For Ta2Nb3N5 (P-6m2), the question is which biaxial strain in the (0001) plane gives a volume per atom of 10.931 Å³, within 0.020 Å³. Calculations with PBEsol, run in VASP, are used to answer it. The data set covers the settings -0.8, 0, +0.8 and +1.6 % and no others.

The search starts at +0.8 %, and the value there is 10.790 Å³. Because stretching a crystal usually gives it more volume, a result that is too low tells us which side to search on. The next run uses +1.6 % and gives 10.932 Å³.

With 10.932 Å³ at +1.6 %, the target is met, and we stop after two runs. An interpolation between the runs puts the exact value of 10.931 Å³ at about +1.594 %.